The search covers 9 crystals of space group R-3m and seeks a degree of spin polarisation near the Fermi level of 61.8 %, within 2.0 %, using PBE in FLEUR MaX-R8.1 for one candidate after another. A separate method, LDA, supplies the relaxed crystal structures used here.

Below, the table shows the mean atomic mass of each candidate, available beforehand.

| candidate | mean atomic mass (u) |
|---|---|
| CoNiPt2Si2 | 94 |
| Sm2YZn4Cd | 95 |
| NiPd | 83 |
| NiPt | 127 |
| CoPt | 127 |
| NaSmS2 | 59 |
| TaCrC2 | 64 |
| FeW3 | 152 |
| MnW3 | 152 |

In earlier results for crystals of space group R-3m, the degree of spin polarisation near the Fermi level is mostly lower when the mean atomic mass is higher. The candidates are chosen with this in mind.

The first candidate is Sm2YZn4Cd. Its degree of spin polarisation near the Fermi level is 69.7 %.

Too high. A candidate with a higher mean atomic mass follows, namely NiPt at 127 u, and yields 60.6 %.

The crystal therefore fits the target, which ends the search.